Picking one of the crystals that contain lithium by its effective hole mass

Here is the question. Which of these 13 crystals that contain lithium has an effective hole mass of 0.21 mₑ, within 0.04 mₑ? We calculate the effective hole mass one candidate at a time, with LDA in FLEUR MaX-R8.1. One point on the geometry. The structures come from an earlier relaxation with PBE.

We start from what earlier calculations give us. That is the minimum direct gap of every candidate, listed below.

| candidate | structure | minimum direct gap (eV) |
|---|---|---|
| NaLi3H4 | Pmmm | 3.2 |
| LiAsO2 | R-3m | 1.6 |
| KLiCu2Te2 | P-3m1 | 0.6 |
| Li3LaSbP | P3m1 | 0.9 |
| Li3LaAsP | P3m1 | 0.8 |
| LiYSO | P3m1 | 2.3 |
| Li4SeS | R-3m | 3.4 |
| LiTa2AgO6 | Cmmm | 1.6 |
| LiSbO2 | R-3m | 1.1 |
| RbLiCu2Te2 | P-3m1 | 0.5 |
| LiBiO2 | R-3m | 1.4 |
| Li2ScAlO4 | P-3m1 | 3.4 |
| LiYSeO | P3m1 | 1.6 |

We can lean on earlier results for crystals that contain lithium. In those, the effective hole mass is mostly larger where the minimum direct gap is larger. So we pick candidates with that in mind. The search begins with LiSbO2. Its effective hole mass is 1.10 mₑ. Too high. We move to RbLiCu2Te2, whose minimum direct gap is smaller at 0.5 eV. That gives 0.19 mₑ. This meets 0.21 mₑ within the tolerance. So the search has found its crystal.